# Finding a suitable minimum direct gap among crystals of four elements

This page records a search among 11 crystals of four elements for a minimum direct gap of 2.47 eV (tolerance 0.09 eV). Each candidate was calculated individually with r2SCAN+rVV10 as implemented in VASP.

The volume per atom of each candidate is known from earlier calculations and is listed in the table below.

| candidate | structure | volume per atom (Å³) |
|---|---|---|
| ZrTiGe2O8 | I-4m2 | 11.2 |
| LuAlGaN3 | Imm2 | 10.4 |
| W4TeSe5S2 | P3m1 | 20.5 |
| SrLi2Ta2O7 | I4/mmm | 11.7 |
| ZrHfSe2S2 | P-3m1 | 24.0 |
| Sc3Al2InN6 | C2 | 10.6 |
| Y6ScInN8 | P2/m | 13.9 |
| Ga3In3WO12 | R3 | 11.2 |
| PtSnSe2S2 | C2/m | 23.4 |
| MgZnBrN | R3m | 14.9 |
| NbTl3P2Cl2 | Fmm2 | 29.1 |

The selection is guided by earlier results for crystals of four elements: in these, a larger volume per atom mostly goes with a smaller minimum direct gap.

Starting with NbTl3P2Cl2, the result is 1.34 eV. The next candidate is W4TeSe5S2, selected for its smaller volume per atom of 20.5 Å³, since the previous value was too low. Its result is 0.47 eV. Against the rule of thumb, W4TeSe5S2 takes the result further from the target. This indicates that the volume per atom does not account for everything, and the search is continued. The next candidate is LuAlGaN3, selected for its smaller volume per atom of 10.4 Å³, since the previous value was too low. Its result is 2.43 eV. This crystal meets the target within the tolerance and is the one sought.